In this exercise we ask at which biaxial strain in the (0001) plane the density of Hf2Se3S (P3m1) reaches 6.91 g/cm³, within 0.02 g/cm³. We answer the question with rev-vdW-DF2 calculations in CP2K. For this task, the runs have been set up at -2, -1, 0, +1 and +2 % and at no other settings.

As a starting point we take 0 %, and the result is 7.10 g/cm³. Our current result is too high, and we know that stretching a crystal usually lowers its density. This tells us which side of the range to search, and the next run, with +1 %, gives 7.00 g/cm³. The linear estimate based on the last two runs is about +1.9 %. Since +2 % is the nearest setting we have, we run there and find 6.90 g/cm³. That is close enough to the target of 6.91 g/cm³, and the search stops after three runs.